The aim is to find, among 12 crystals that contain tellurium, one with a density of 6.69 g/cm³ within 0.10 g/cm³. Candidates are calculated one at a time with PBE+D3(BJ) in VASP.

Each candidate's mean atomic mass is known beforehand and given in the table.

| candidate | structure | mean atomic mass (u) |
|---|---|---|
| NbW3Te3Se5 | Cm | 119 |
| GaAgTeSe | R3m | 96 |
| Sb2P2Te3Se3 | Pm | 93 |
| ZrSn2Te3Se3 | P3m1 | 105 |
| WSnTe3Se | P3m1 | 127 |
| Mo4Te2Se5S | Pm | 89 |
| Sb2As2Te5Se | R3m | 111 |
| Sb4Te3Se3 | Cm | 111 |
| LaTe3 | Cmcm | 130 |
| P2TeO8 | Pnnm | 29 |
| TiSnTe4 | P-3m1 | 113 |
| Bi3SbTe3S3 | Cm | 123 |

Earlier results for crystals that contain tellurium show that those with a higher mean atomic mass mostly have a higher density. This guides the choice of candidates. The calculation for Sb2As2Te5Se, the first candidate, gives a density of 6.51 g/cm³. The value lies below the target. The next candidate has a higher mean atomic mass: TiSnTe4, at 113 u, which gives 6.71 g/cm³. With 6.71 g/cm³, TiSnTe4 meets the target of 6.69 g/cm³. In all, two runs were made.